The density of CdZnS2 (P3m1) is to be brought to 4.608 g/cm³, within 0.010 g/cm³, by adjusting the biaxial strain in the (0001) plane. Each setting is calculated with PET-OMAD-S+D3(BJ) using UPET. Calculations are available only at the following settings: -2, -1, 0, +1 and +2 %.

The first setting tried is 0 %, and the value there is 4.723 g/cm³. Because stretching a crystal usually lowers its density, a value that is too high points the search towards +1 %, where the result is 4.665 g/cm³.

On a straight line through the two latest runs, the target falls at about +2.0 %. At +2 %, the nearest setting, the value is 4.611 g/cm³. This value is acceptable, being within the tolerance, and the search concludes with three runs in all.

Below, the runs set out above are listed in full, in the order in which they were made.

| strain (%) | density (g/cm³) |
|---|---|
| 0 | 4.723 |
| 1 | 4.665 |
| 2 | 4.611 |